Which of 14 arsenic-doped crystals has a substitution energy of 3.87 eV within 0.10 eV is determined by MACE-MPA-0 calculations in MACE 0.3.16, one candidate at a time. The table lists the change in volume per atom of the candidates, taken from earlier calculations.

```json
[
  {"candidate": "NiGe", "crystal structure": "Pnma", "defect": "As-doped, cell of 32 atoms", "change in volume (%)": 0.28},
  {"candidate": "Ga2Se2S", "crystal structure": "Imm2", "defect": "As-doped, cell of 45 atoms", "change in volume (%)": 0.06},
  {"candidate": "MgHgTe2", "crystal structure": "I-42d", "defect": "As-doped, cell of 40 atoms", "change in volume (%)": -1.18},
  {"candidate": "Al3InSb4", "crystal structure": "P-43m", "defect": "As-doped, cell of 32 atoms", "change in volume (%)": -1.44},
  {"candidate": "Cd3TeSeS", "crystal structure": "P3m1", "defect": "As-doped, cell of 36 atoms", "change in volume (%)": 0.41},
  {"candidate": "IrO2", "crystal structure": "P4_2/mnm", "defect": "As-doped, cell of 24 atoms", "change in volume (%)": 5.84},
  {"candidate": "MgZn2S3", "crystal structure": "P3m1", "defect": "As-doped, cell of 48 atoms", "change in volume (%)": 0.99},
  {"candidate": "Nb4Co4Sn3Pb", "crystal structure": "P-43m", "defect": "As-doped, cell of 24 atoms", "change in volume (%)": -1.48},
  {"candidate": "Ba2CuHgS4", "crystal structure": "P4/mmm", "defect": "As-doped, cell of 32 atoms", "change in volume (%)": 0.97},
  {"candidate": "MgRh6P4", "crystal structure": "P-6m2", "defect": "As-doped, cell of 33 atoms", "change in volume (%)": 0.88},
  {"candidate": "HfSO", "crystal structure": "P2_13", "defect": "As-doped, cell of 24 atoms", "change in volume (%)": 0.89},
  {"candidate": "MgCdPI", "crystal structure": "P3m1", "defect": "As-doped, −1% biaxial strain in the (0001) plane, cell of 36 atoms", "change in volume (%)": 0.39},
  {"candidate": "Ti3Co3SiGe2", "crystal structure": "P-6", "defect": "As-doped, cell of 27 atoms", "change in volume (%)": -0.30},
  {"candidate": "Ag2HgSiSe2S2", "crystal structure": "C2", "defect": "As-doped, cell of 32 atoms", "change in volume (%)": -0.28}
]
```

Among arsenic-doped crystals, a larger change in volume per atom has mostly gone with a higher substitution energy in earlier results. The search uses this as a guide. The search begins with As-doped HfSO, at 2.84 eV. This is too low, so a crystal with a larger change in volume per atom is next: As-doped MgZn2S3, at 0.99 %. It gives 2.81 eV. The rule of thumb fails for As-doped MgZn2S3, whose result moved away from the target. So the change in volume per atom alone does not determine the outcome. The search continues. Since the value falls short of the target, As-doped IrO2 follows, with a larger change in volume per atom (5.84 %) and a result of 3.91 eV. The search ends with As-doped IrO2, whose value of 3.91 eV meets the target, after three runs.